The question is this. At what pressure does the isotopically pure lattice thermal conductivity at 300 K of RbYS2 (R-3m) reach 5.23 W/(m K), within 0.10 W/(m K)? We answer it with PBEsol calculations in VASP. The available settings are 0, 0.5, 1 and 2 GPa. No others can be run.

Run one, at 0 GPa, returns 4.21 W/(m K). Starting at an extreme setting gave a value that was too low. Only one direction is now open. The next run uses 0.5 GPa and returns 4.53 W/(m K). A straight line through the last two runs reaches the target at about 1.59 GPa. The nearest setting available is 2 GPa. It gives 5.46 W/(m K). Somewhere between 0.5 GPa and 2 GPa the target is reached. The next run, at 1 GPa, gives 4.84 W/(m K). The target of 5.23 W/(m K) lies between the results for 1 GPa and 2 GPa. These are neighbouring settings. Neither result is within the tolerance. The closest is 2 GPa, at 5.46 W/(m K). A straight line between the two reaches the target at about 1.63 GPa.